The question considered here is which share of Ge replaced by Sn gives SiGe (Pm) a density of 3.87 g/cm³, to within 0.04 g/cm³. It is answered with GFN1-xTB calculations carried out in tblite 0.8.0. The set of settings at which calculations were possible is limited to 0, 25, 50 and 75 %.

The search begins at 75 %, where the value obtained is 4.35 g/cm³. A value that is too high at an extreme setting leaves only one direction open. Accordingly, 25 % was examined next, and it gave 3.90 g/cm³. This lies within the tolerance around the target of 3.87 g/cm³, and the search ends after two runs.